Question: which of these 15 crystals that contain magnesium reaches a band gap of 4.868 eV, within 0.200 eV? I answer it by calculating candidates one by one with LDA in Quantum ESPRESSO.

I start from the mean nearest-neighbour distances found in earlier calculations, listed here for each candidate.

| candidate | structure | mean nearest-neighbour distance (Å) |
|---|---|---|
| Mg2Cu2AsP | P-6m2 | 2.458 |
| MgSnO3 | R-3 | 2.025 |
| Mg4Ag4Sb3As | P-43m | 2.725 |
| MgSnO2 | P4mm | 2.025 |
| SrMg2Sb2 | P-3m1 | 2.923 |
| Ba2Mg4SbAs3 | Cm | 2.805 |
| Mg2PbPBr3 | P4/mmm | 2.803 |
| MgCdNi4O8 | F-43m | 1.937 |
| MgCuO2 | I4_1/amd | 1.998 |
| MgSiN2 | R3m | 1.771 |
| MgZn3CdS5 | R3m | 2.323 |
| MgSiO3 | R-3 | 1.801 |
| MgSiO3 | Pbcn | 1.688 |
| CaMg2SbN | P4/mmm | 2.380 |
| MgCd3Se4 | P-43m | 2.567 |

I choose using a trend from earlier results for crystals that contain magnesium: where the mean nearest-neighbour distance is larger, the band gap is mostly smaller. First I calculate MgCdNi4O8: 0.000 eV. The value is too low, so the next candidate is MgSiO3 (Pbcn), with a smaller mean nearest-neighbour distance of 1.688 Å. It yields 4.794 eV. That matches the target of 4.868 eV within the tolerance, so I stop here.